Among 14 crystals of space group Cm, one is sought whose Debye temperature is 346.44 K, within 20.00 K. Each candidate is calculated in turn, using PET-MAD-S 1.6+D3(BJ) in UPET. For each candidate, the volume per atom is already known from earlier calculations. The following table gives these values.

```
candidate,volume per atom (Å³)
Sb2Te2Se,31.09
Al2GaB3P6,15.62
ZnCu2SiSeS3,18.33
Al4GaAs5,22.55
Zn2BeHg3Te6,30.28
Mg5PbSe3S3,25.75
AlGa2B3P6,15.56
Al4In3As2P5,22.92
CaCu2SiSeS3,19.79
Cd2Hg2Te3Se,33.21
Ga3In3Sb2N4,17.63
HfTi2Si3C6,12.00
AlGaIn4As6,26.03
AlIn2AsP2,24.37
```

For crystals of space group Cm, a larger volume per atom mostly goes with a lower Debye temperature. The search uses this as a guide. The search starts with Mg5PbSe3S3. It gives 203.02 K. Since this is too low, Al4GaAs5 is chosen next. Its volume per atom, 22.55 Å³, is smaller. It gives 367.71 K. A straight line through the last two results puts the target at a volume per atom of about 22.96 Å³. Of the candidates left, Al4In3As2P5 comes nearest, at 22.92 Å³. It gives 362.43 K. The value is close enough to 346.44 K. This crystal is therefore the answer.